This entry searches 12 films that contain beryllium for a surface energy of 0.59 J/m² within 0.10 J/m². Each candidate is calculated in turn with PBEsol in Quantum ESPRESSO. For each candidate, the mean nearest-neighbour distance is known from earlier calculations:

| candidate | crystal structure | film | mean nearest-neighbour distance (Å) |
|---|---|---|---|
| Be2Cd3TeS4(100) | I-4m2 | 5.8 Å | 2.2832 |
| Be2Fe(10-10) | P6_3/mmc | 7.2 Å | 2.1384 |
| ZnBeHg2(001) | P2_1 | 18.8 Å | 2.3870 |
| BeCdSeS(11-20) | R3m | 5.8 Å | 2.1796 |
| Zn3BeSeS3(11-20) | R3m | 9.4 Å | 2.2151 |
| MnBe2Co(110) | Heusler | 7.4 Å | 2.2678 |
| BeTe(110) | zinc blende | 13.9 Å | 2.4004 |
| Zn2BeS3(11-20) | P3m1 | 5.5 Å | 2.1542 |
| ZrBeB(11-20) | P-6m2 | 5.1 Å | 2.0596 |
| YTaBe2Si2(11-20) | P-3m1 | 7.4 Å | 2.3490 |
| ZnBeHgTe3(010) | Cm | 6.4 Å | 2.4987 |
| ZnBeO2(110) | I-42d | 6.0 Å | 1.6616 |

Earlier results for films that contain beryllium show that those with a larger mean nearest-neighbour distance mostly have a lower surface energy. This trend guides the choice of candidates, and it applies only to films that contain beryllium. The search begins with Zn3BeSeS3(11-20), whose surface energy comes out at 0.41 J/m². This is too low, so a crystal with a smaller mean nearest-neighbour distance is next: BeCdSeS(11-20), with 2.1796 Å. It gives 0.43 J/m². Below target, so a smaller mean nearest-neighbour distance is needed. Zn2BeS3(11-20), at 2.1542 Å, gives 0.56 J/m². With this result the crystal meets the target of 0.59 J/m², after three runs in all.